# Identification of a crystal with a prescribed formation energy among crystals of space group I-42d that contain phosphorus

Calculations with PBEsol in GPAW 26.7.0 are used to find, among 12 crystals of space group I-42d that contain phosphorus, a crystal whose formation energy equals −0.3980 eV/atom to within 0.0300 eV/atom. Only one candidate is calculated at a time. Values of mean nearest-neighbour distance from earlier calculations are given below for all candidates.

```
candidate  mean nearest-neighbour distance (Å)
NaPN2                                    1.837
GePbP2                                   2.475
CdGeP2                                   2.390
CdSiP2                                   2.327
Y2AsPO8                                  1.701
MgPbP2                                   2.555
ZnSnP2                                   2.400
ZnSiP2                                   2.280
MgGeP2                                   2.385
In2AsP                                   2.567
GeSnP2                                   2.450
ZnGeP2                                   2.340
```

The choice of the next candidate was guided by earlier results for crystals of space group I-42d that contain phosphorus, according to which the formation energy mostly rises with the mean nearest-neighbour distance. Starting with ZnSnP2, a value of −0.1934 eV/atom is obtained. This result is too high, so a crystal with a smaller mean nearest-neighbour distance is taken next: CdSiP2, with a mean nearest-neighbour distance of 2.327 Å. It gives −0.2121 eV/atom. As the value exceeds the target, a candidate with a smaller mean nearest-neighbour distance is chosen, namely ZnSiP2 (2.280 Å), which yields −0.3186 eV/atom. Since the value is too high, the search moves to a smaller mean nearest-neighbour distance. For NaPN2, with 1.837 Å, −0.7226 eV/atom is obtained. No further candidate was identified. On the basis of the calculated values and the rule applied throughout the search, a mean nearest-neighbour distance between 1.837 Å and 2.280 Å would be required, and no untried crystal lies in this range. The closest value obtained was −0.3186 eV/atom, for ZnSiP2.